For GeSnSb4Te8 (single layer), which biaxial strain in its plane brings the electron affinity to 4.79 eV? We accept a result within 0.03 eV. Calculations are done with SCAN, using VASP. The crystal structures were relaxed beforehand with PBEsol. Runs are possible only at 0, +1, +2 and +4 %.

The first run is at +2 %. It gives 4.49 eV. The value is too low. We do not yet know the direction, so we try +1 %. This gives 4.34 eV. The linear estimate from the last two runs is about +4.0 %. We take +4 %, the closest available setting. The result is 4.78 eV. Close enough. The search stops after three runs.